## Search over pressure for the target lattice parameter c of Ni3Sn2S2 (R-3m)

Objective: find the pressure at which the lattice parameter c of Ni3Sn2S2 (R-3m) reaches 12.9545 Å, within 0.0100 Å. Method: PBEsol calculations in VASP. Calculations can be carried out for 0, 2.5, 5 and 7.5 GPa only, and at no other setting.

Run 1 at 0 GPa: 13.0400 Å. Value so far: too high. Known behaviour: pressure usually shortens the lattice parameters. Next setting: 2.5 GPa, result 12.9765 Å.

The step was too small. Going further, to 5 GPa, gives 12.9218 Å. The results for the adjacent settings 2.5 GPa and 5 GPa enclose 12.9545 Å, yet each lies outside the tolerance. The closest result belongs to 2.5 GPa and amounts to 12.9765 Å. Joining the two results by a straight line gives an estimate of about 3.5 GPa for the target.